The question here is at which strain along [001] under uniaxial stress the volume per atom of Al2SiO5 (P-1) reaches 9.157 Å³, within 0.005 Å³. We answer it with rigid-ion Morse calculations in LAMMPS 22 Jul 2025. Runs can only be done at the following settings: 0, +1, +2 and +3 %.

At 0 %, the first calculation gives 9.087 Å³. We know that stretching a crystal usually gives it more volume. With the current value too low, that points toward +1 %, which comes out at 9.123 Å³.

A straight line through the last two runs reaches the target at about +1.9 %. The nearest available setting is +2 %, which gives 9.159 Å³. The target of 9.157 Å³ is met within the tolerance, and the search ends here.